Search for a given Young's modulus among crystals that contain oxygen

The search looked for a Young's modulus of 177.13 GPa, within 9.00 GPa, among 17 crystals that contain oxygen. Each candidate was calculated in turn in MACE 0.3.16 at the MACE-MPA-0 level. The volume per atom of each candidate, known from earlier calculations, was as follows.

| candidate | structure | volume per atom (Å³) |
|---|---|---|
| LaCdPO | R-3m | 20.392 |
| ScTlCu2O4 | P-3m1 | 14.454 |
| SnSiO4 | F-43m | 22.928 |
| TaVO4 | P2_1 | 10.702 |
| Hf4SnO10 | C2/m | 10.950 |
| MgCdCuO3 | P3m1 | 13.476 |
| Ca2GeO4 | P2_1/c | 14.923 |
| NaYC2O6 | C2 | 12.505 |
| Li4ZrTiO6 | C2 | 9.699 |
| HfSi2Ge4SnO16 | C2/m | 9.961 |
| AlIn3Cu4O8 | P2/m | 13.285 |
| GaPO4 | I-4 | 16.017 |
| ZnSiO3 | Imm2 | 9.164 |
| Lu2ScAlO6 | P-6m2 | 12.313 |
| Ce2TiO6 | P-3m1 | 12.207 |
| ZrHfO4 | R-3m | 11.160 |
| LaYAu2O4 | P-3m1 | 18.303 |

Earlier results for crystals that contain oxygen showed that those with a larger volume per atom mostly had a lower Young's modulus, and this guided the choice of candidates. The search began with ZnSiO3, which gave 243.73 GPa. A candidate with a larger volume per atom was needed because the result was too high. Ce2TiO6, with 12.207 Å³, gave 178.15 GPa. As this crystal met the target of 177.13 GPa, it was taken as the result of the search.